## Screening films that contain mercury for a chosen surface energy

Which of 13 films that contain mercury has a surface energy of 0.864 J/m², within 0.007 J/m²? The surface energy is computed one candidate at a time with PET-MAD-S 1.6+D3(BJ) in UPET 0.3.1. Earlier calculations give the mean nearest-neighbour distance of each candidate:

| candidate | crystal structure | film | mean nearest-neighbour distance (Å) |
|---|---|---|---|
| HgCdTe2(11-20) | R3m | 7.0 Å | 2.78 |
| Cd2HgTe2S(010) | Imm2 | 6.7 Å | 2.65 |
| CdHgS2(100) | Pmn2_1 | 6.3 Å | 2.47 |
| MgZn3Hg2O6(100) | C2 | 10.1 Å | 1.95 |
| Cd2HgTe2Se(010) | Imm2 | 6.9 Å | 2.71 |
| CdHgTeS(11-20) | R3m | 6.6 Å | 2.59 |
| Cd3Hg2SeS4(100) | I-4m2 | 8.3 Å | 2.49 |
| KHgSe(001) | C2/m | 14.5 Å | 2.93 |
| CdHg4Te5(11-20) | R3m | 6.9 Å | 2.79 |
| Mg2HgTe2Se(100) | Imm2 | 9.0 Å | 2.67 |
| MgHg2Te2S(100) | Imm2 | 6.7 Å | 2.62 |
| CdHg4TeSe4(010) | Imm2 | 9.0 Å | 2.62 |
| Hg2TeSe(11-20) | R3m | 9.1 Å | 2.66 |

For films that contain mercury, previous calculations show mean nearest-neighbour distance and surface energy mostly moving in opposite directions: a larger mean nearest-neighbour distance, a lower surface energy. The choice follows from that.

I started with KHgSe(001). Its surface energy comes out as 0.259 J/m². Fell short. Next, MgZn3Hg2O6(100), whose mean nearest-neighbour distance is smaller at 1.95 Å, gives 0.865 J/m². This crystal fits, so the search stops.